At what biaxial strain in the (001) plane does the in-plane stress of NbWMoSi6 (Fmm2) reach 5.80 GPa, within 1.00 GPa? We answer this with calculations using r2SCAN in VASP. Only the following settings are available for runs: -2.4, -1.2, +1.2 and +2.4 %.

A first calculation at +2.4 % yields 11.49 GPa.
Here more stretching needs more tensile stress. With the value so far too high, that places the next run at -1.2 %, and the result there is -7.20 GPa.
Drawing a straight line through the last two results, we expect the target near +1.3 %. We run at +1.2 %, the closest setting available, and obtain 6.18 GPa.
This result is close enough to the target of 5.80 GPa, and we stop here after three runs.